### The elastic constant C13 of crystals that contain calcium: a screening for a specified value

From a set of 11 crystals that contain calcium, a crystal with an elastic constant C13 of 57 GPa, within 2 GPa, is to be found. For this, PET-MAD-S 1.6+D3(BJ) calculations in UPET are carried out on one candidate after another.

The following table gives, for each candidate, the mean nearest-neighbour distance taken from earlier calculations.

\begin{tabular}{lrr}
\hline
candidate & structure & mean nearest-neighbour distance (Å) \\
\hline
CaMoN2 & P6\_3/mmc & 2.1949 \\
Ca2H2BrCl & P4mm & 2.5084 \\
CaAlAsO & P6\_3mc & 2.0695 \\
Ca2NF & P-3m1 & 2.4260 \\
CaPbF4 & R-3m & 2.3938 \\
CaIn2Se4 & I-4 & 2.6367 \\
CaPb3I8 & P-3m1 & 3.1784 \\
SrCaI2F2 & R-3m & 2.7847 \\
SrCa2AsN & P4/mmm & 2.5947 \\
BaSrCa2N2Cl2 & R3m & 2.6400 \\
Ca2BrCl3 & P3m1 & 2.7677 \\
\hline
\end{tabular}

Earlier results show a trend for crystals that contain calcium: those with a larger mean nearest-neighbour distance mostly have a lower elastic constant C13. Candidates are chosen with this in mind.

1. Beginning with SrCaI2F2, the calculation yields an elastic constant C13 of 10 GPa.
2. Because the result lies below the target, the choice falls on a crystal with a smaller mean nearest-neighbour distance, namely CaPbF4 (2.3938 Å). The calculated value is 60 GPa.
3. Joining the last two results by a straight line places the target near a mean nearest-neighbour distance of 2.4173 Å. Among the candidates left, Ca2NF (2.4260 Å) is the closest, and its calculation yields 20 GPa.

The search is concluded without a match. On the basis of the results so far and the rule guiding the search, the desired crystal should have a mean nearest-neighbour distance between 2.3938 Å and 2.4260 Å, yet none of the untried candidates falls within that interval. The closest result was that of CaPbF4, at 60 GPa.